Choosing the biaxial strain in the (001) plane that gives W (bcc) a wanted in-plane stress

The task is to find the biaxial strain in the (001) plane that gives W (bcc) an in-plane stress of 16.72 GPa. The result may differ from the target by 2.00 GPa. Each run uses PBE in CP2K 2026.2. The only settings that can be computed are -3, -1.5, +1.5 and +3 %.

We begin with a run at −1.5 %. This gives −8.88 GPa. The last value was too low. It is known that more stretching needs more tensile stress. We therefore try +3 %. With this setting the result is 15.43 GPa. That meets the target of 16.72 GPa. No further runs are needed.